Finding the pressure that gives GaSb (zinc blende) a chosen Grüneisen parameter

We look for the pressure at which GaSb (zinc blende) has a Grüneisen parameter of 0.414, within 0.020, using PET-OMAD-S in UPET. Only the settings 0, 1, 2, 3 and 4 GPa are available for runs.

We start at 0 GPa and obtain 0.668.

Since the first run already used a setting at the edge of the range and gave too high a value, only one direction is left. The run with 2 GPa gives 0.502.

A straight line through the two latest results hits the target at about 3.1 GPa. The closest setting is 3 GPa, with a result of 0.404.

This is within the tolerance, so the search ends here.